For ZnSe (wurtzite), we want the biaxial strain in the (10-10) plane that gives a maximum zone-centre phonon frequency without LO shift of 221.5 cm⁻¹ within 1.0 cm⁻¹. Calculations with PET-OMAD-S in UPET settle this. The set of possible settings is limited to -2.4, -1.2, 0, +1.2 and +2.4 %.

The first run, at +2.4 %, gives 202.1 cm⁻¹. Starting from an extreme setting gave a value that is too low. That leaves settings on one side only, and the next run, with +1.2 %, gives 206.3 cm⁻¹.

A straight line through the two latest results hits the target at about -3.1 %. The closest setting is -2.4 %, with a result of 230.8 cm⁻¹. From the last two runs, a linear estimate places the target at about -1.0 %. At -1.2 %, the nearest available setting, we obtain 222.1 cm⁻¹. That is close enough to the target of 221.5 cm⁻¹, and the search stops.